The question here is which of 10 crystals of space group P-6 has a minimum optical phonon frequency of 65 cm⁻¹, within 3 cm⁻¹. The minimum optical phonon frequency is calculated with PET-OMat-S in UPET 0.3.1, one candidate at a time. From earlier calculations, the bulk modulus of each candidate is already known. Here they are:

| candidate | bulk modulus (GPa) |
|---|---|
| TaMoN2 | 323.0 |
| Ca3Ag3AsP2 | 63.6 |
| Ti3Si3N8 | 179.9 |
| Mn6AlBSb | 104.6 |
| Ca3Ag3SbP2 | 58.1 |
| VMo2N3 | 291.4 |
| Zr3Co3SiGe2 | 156.2 |
| Ca3Ag3BiP2 | 54.9 |
| CdW6SnSe6 | 43.0 |
| Ba3Sr3Zn2N6 | 48.7 |

The choice was guided by earlier results for crystals of space group P-6, where those with a higher bulk modulus mostly had a higher minimum optical phonon frequency.

1. The first calculation, for TaMoN2, gave 137 cm⁻¹.
2. Too high, so the search moved to a lower bulk modulus. The next candidate, Zr3Co3SiGe2 with 156.2 GPa, gave 64 cm⁻¹.

Since that is close enough to 65 cm⁻¹, this crystal is the one the search was meant to find, and the search ends after two runs.